We seek, among 11 crystals that contain titanium, a crystal whose formation energy equals −1.6095 eV/atom to within 0.0700 eV/atom, calculating the formation energy of each candidate in turn with UPET 0.3.1 using PET-OMat-S. For each of the candidates, the mean nearest-neighbour distance has already been calculated in earlier work, and these values are collected in the table below.

| candidate | mean nearest-neighbour distance (Å) |
|---|---|
| Hf3Ti4N7 (Immm) | 2.157 |
| SrTi2PbS6 (P4/mmm) | 2.585 |
| Ti6GaSn (P-6m2) | 2.885 |
| Zr2TiN3 (P2/m) | 2.211 |
| TiWC2 (R-3m) | 2.176 |
| ZrTi2CoSi4 (Pm) | 2.431 |
| TiMoSi3Ge (Amm2) | 2.640 |
| ZrHfTi2Mo8 (P3m1) | 2.764 |
| Sc2TiN3 (P-3m1) | 2.190 |
| Ti3Mo4 (C2/m) | 2.658 |
| Ti3NbCo8 (R3m) | 2.480 |

The choice of candidates was guided by earlier results for crystals that contain titanium, in which a larger mean nearest-neighbour distance is mostly accompanied by a higher formation energy.

1. Beginning with TiMoSi3Ge, one obtains a formation energy of −0.3628 eV/atom.
2. The value lies above the target, which points to a candidate whose mean nearest-neighbour distance is smaller. For Sc2TiN3, with 2.190 Å, the result is −1.9114 eV/atom.
3. Drawing a straight line through the two most recent results places the target at a mean nearest-neighbour distance of roughly 2.278 Å, which leads to Zr2TiN3 (2.211 Å) and a result of −1.7561 eV/atom.
4. The value lies below the target, which points to a candidate whose mean nearest-neighbour distance is larger. For ZrTi2CoSi4, with 2.431 Å, the result is −0.5725 eV/atom.

Taken together, the results obtained so far and the rule that guided the search place the desired crystal at a mean nearest-neighbour distance between 2.211 Å and 2.431 Å, yet none of the untried candidates falls within that window. The closest value came from Zr2TiN3, at −1.7561 eV/atom.